Which of 10 phosphorus-doped crystals has a gap between filled and empty levels of 0.36 eV, within 0.03 eV? To answer this, the gap between filled and empty levels is calculated for one candidate at a time with PBEsol in the unnamed code.

The table below gives the change in volume per atom of each candidate, taken from earlier calculations.

```
candidate  crystal structure                                                            defect  change in volume (%)
BaZrO3              P6_3/mmc                                         P-doped, cell of 30 atoms                  2.39
Ba3ZnN2O              P4/mmm                                         P-doped, cell of 28 atoms                  3.93
YGaO3                   Pnma                                         P-doped, cell of 40 atoms                  3.99
AlCdBiTe                 R3m                                         P-doped, cell of 28 atoms                 -2.47
SiSn5                  P-3m1                                         P-doped, cell of 36 atoms                 -1.18
MgSc2GeO6             P2_1/c                                         P-doped, cell of 40 atoms                  5.69
Ag3SeNO3                 R3c                                         P-doped, cell of 32 atoms                 -2.47
ZnO                 P4_2/mnm  P-doped, +3% biaxial strain in the (001) plane, cell of 32 atoms                  2.24
TaAlO4                  C2/m                                         P-doped, cell of 36 atoms                  4.21
Al3GaO6                   Cm                                         P-doped, cell of 30 atoms                  4.09
```

Previous work on phosphorus-doped crystals shows that a larger change in volume per atom usually goes with a larger gap between filled and empty levels. Within phosphorus-doped crystals, this serves as a guide when choosing which candidate to calculate.

The search starts with P-doped Ag3SeNO3, which gives 0.00 eV.

That falls short, so the next candidate is P-doped ZnO, with a larger change in volume per atom of 2.24 %. The calculation gives 0.00 eV.

Since the result falls short of the target, P-doped MgSc2GeO6 is chosen next for its larger change in volume per atom of 5.69 %. Its value is 0.73 eV.

A linear estimate from the last two results places the target at a change in volume per atom of about 3.94 %. The nearest remaining candidate is P-doped Ba3ZnN2O, at 3.93 %, which yields 0.63 eV.

The value is too high. A crystal with a smaller change in volume per atom is taken next, P-doped BaZrO3 (2.39 %), and gives 0.00 eV.

The search was closed after five runs without a match. On the results so far and the rule guiding the search, the crystal sought should have a change in volume per atom between 2.39 % and 3.93 %, yet none of the untried candidates falls within that interval. The closest value found was that of P-doped Ba3ZnN2O, at 0.63 eV.